The task is to find which of 12 crystals that contain tin has a mean nearest-neighbour distance of 3.25 Å, within 0.04 Å. The mean nearest-neighbour distance is calculated for one candidate at a time, with PET-OMAD-S in UPET. Known values of the mean atomic mass for the candidates are these.

```json
[
  {"candidate": "Li8SnO6 (R-3)", "mean atomic mass (u)": 18.0},
  {"candidate": "SnPb3Se4 (Pmm2)", "mean atomic mass (u)": 132.0},
  {"candidate": "SiSn (Pmm2)", "mean atomic mass (u)": 73.4},
  {"candidate": "TiSnO4 (I4_1md)", "mean atomic mass (u)": 38.4},
  {"candidate": "CuAu5Sn6 (R-3)", "mean atomic mass (u)": 146.7},
  {"candidate": "Cd3Sn3B2C2 (P-6m2)", "mean atomic mass (u)": 73.9},
  {"candidate": "GeSn (Iba2)", "mean atomic mass (u)": 95.7},
  {"candidate": "SnPb4Te2Se3 (Cm)", "mean atomic mass (u)": 144.0},
  {"candidate": "HgSn3 (P6_3/mmc)", "mean atomic mass (u)": 139.2},
  {"candidate": "GeSnTe2 (P4/mmm)", "mean atomic mass (u)": 111.6},
  {"candidate": "SnPbSe2 (Pmm2)", "mean atomic mass (u)": 121.0},
  {"candidate": "Ti3Sn (Cu3Au type)", "mean atomic mass (u)": 65.6}
]
```

Among crystals that contain tin, a higher mean atomic mass mostly goes with a larger mean nearest-neighbour distance. Earlier results show this. The choice of candidate follows from it. The opening candidate is SiSn, with a result of 2.55 Å. This lies below the target. The search moves to a higher mean atomic mass. The candidate is HgSn3 (139.2 u), and it gives 3.25 Å. That is the crystal looked for. No further candidates are needed.